### Finding the strain along [0001] under uniaxial stress that gives NiO2 (CdI2 type) a prescribed volume per atom

Calculations with r2SCAN+D3(BJ) in the unnamed plane-wave code are used to determine the strain along [0001] under uniaxial stress at which the volume per atom of NiO2 (CdI2 type) equals 9.77 Å³, within 0.03 Å³. Calculations can be carried out at the following settings only: -3, -1.5, 0, +1.5 and +3 %.

The first run, at -3 %, gives 9.49 Å³. It is known that stretching a crystal usually gives it more volume. With the current value too low, the setting is therefore moved to 0 %, and 9.75 Å³ is obtained. The required value, 9.77 Å³, is reproduced within the tolerance, and the search is concluded.